**Finding the pressure that gives KTaO3 (cubic perovskite) a chosen band gap**

Calculations with G0W0@PBE, run in VASP, can tell us at which pressure the band gap of KTaO3 (cubic perovskite) comes to 3.269 eV, within a tolerance of 0.005 eV. The crystal structures used here had been relaxed beforehand with a different method, PBEsol. Only the following settings can be computed: 0, 2, 4 and 6 GPa.

The first run, at 2 GPa, gives 3.305 eV. That is too high, and a single run does not show which way to move, so a second run is made at 6 GPa. It gives 3.367 eV.

A linear estimate from the last two runs puts the target near -0.3 GPa. The nearest setting we can use is 0 GPa, and it yields 3.269 eV. With this, the target of 3.269 eV is met within the tolerance, and no further runs are needed.